### Crystals of space group I4/mmm: selection of a crystal with a given maximum zone-centre phonon frequency without LO shift

This search concerns 12 crystals of space group I4/mmm, of which one with a maximum zone-centre phonon frequency without LO shift within 20 cm⁻¹ of 272 cm⁻¹ is to be found. Each candidate is evaluated separately in VASP with r2SCAN. The volume per atom of each candidate is known from earlier calculations and is listed below.

| candidate | volume per atom (Å³) |
|---|---|
| Zr2Ag | 21.3 |
| YAu2 | 20.9 |
| Hf2TiC3 | 11.8 |
| GdPd2P2 | 16.6 |
| ThRu2Ge2 | 18.2 |
| Ag2Se | 21.8 |
| TaPt2 | 16.2 |
| Sc3AlN4 | 10.8 |
| ThNi2Ge2 | 16.7 |
| ScNi2Ge2 | 14.9 |
| Th2SbN2 | 22.8 |
| Al3Mo | 14.9 |

Among crystals of space group I4/mmm, a larger volume per atom has mostly been found together with a lower maximum zone-centre phonon frequency without LO shift in earlier results, and the search is guided accordingly. The search begins with Sc3AlN4, giving 613 cm⁻¹. Since the value was above the target, ThRu2Ge2 was tried next, with a larger volume per atom of 18.2 Å³. The result was 285 cm⁻¹. A suitable crystal has been found in ThRu2Ge2, with 285 cm⁻¹, after two runs in total.